**Finding a crystal with the wanted band gap among crystals that contain bromine**

The goal is a band gap of 1.3 eV, within 0.1 eV, among 10 crystals that contain bromine. We calculate candidates one by one with LDA in PySCF. We take the structures from an earlier relaxation with r2SCAN.

The table lists the mean atomic mass of each candidate, which is already known.

```
candidate	structure	mean atomic mass (u)
LaBr3	P6_3/m	95
RbPbBr3	cubic perovskite	106
Cs2CdPbBr5Cl	Pmmm	102
CsRbSnI5Br	Imm2	117
KPbBr3	cubic perovskite	97
RbBr	rock salt	83
Cs4SnPb3Br12	Im-3m	112
Cs2AgBiBr6	Fm-3m	106
CsCaBr3	cubic perovskite	83
CsSnBr3	cubic perovskite	98
```

The choice of candidates follows earlier results for crystals that contain bromine, in which those with a higher mean atomic mass mostly show a smaller band gap.

1. Our first calculation, for Cs4SnPb3Br12, yields 1.1 eV.
2. This is too low, so we move to a crystal with a lower mean atomic mass: RbPbBr3, with 106 u. It gives 1.4 eV.

This is the crystal we look for, and no further candidates are needed.